**Screening films that contain iodine for a specified electron affinity**

This section searches 13 films that contain iodine for an electron affinity of 3.948 eV, with a tolerance of 0.100 eV. We compute the electron affinity of one candidate after another with PBEsol in GPAW. Previous calculations provide the band gap of all candidates, and the following table summarizes them.

| candidate | crystal structure | film | band gap (eV) |
|---|---|---|---|
| CuI(10-10) | wurtzite | 10.9 Å | 1.51 |
| Zn2AsI(11-20) | P3m1 | 4.2 Å | 2.66 |
| Mg2AsI(11-20) | P3m1 | 8.2 Å | 1.22 |
| AgAsPI(110) | Pmm2 | 5.5 Å | 0.33 |
| CsRbSiI5Br(010) | Imm2 | 15.9 Å | 0.30 |
| BaIF(100) | P4/nmm | 4.6 Å | 4.13 |
| Y3Si2I(11-20) | P-3m1 | 4.1 Å | 0.39 |
| Rb2Na3I5(110) | – | 11 Å, Rb at the surface | 3.23 |
| Cd2PI(11-20) | P3m1 | 8.7 Å | 1.36 |
| Cs3I2Br(100) | Cmmm | 6.3 Å | 3.44 |
| Cs2TeI6(111) | Fm-3m | 13.4 Å | 1.34 |
| Zn2PI(11-20) | P3m1 | 6.0 Å | 2.07 |
| Cd2AsI(11-20) | R3m | 9.0 Å | 1.19 |

The choice of the next candidate follows a trend seen in earlier results for films that contain iodine: a larger band gap mostly comes with a smaller electron affinity. We begin with Cs2TeI6(111), which gives 4.336 eV. This result is too high, so we turn to a crystal with a larger band gap: CuI(10-10), whose band gap is 1.51 eV. It gives 3.134 eV. The value lies below the target. We therefore choose Cd2PI(11-20), with a smaller band gap of 1.36 eV, and obtain 3.941 eV. With this crystal the search reaches its goal. It takes three runs in all.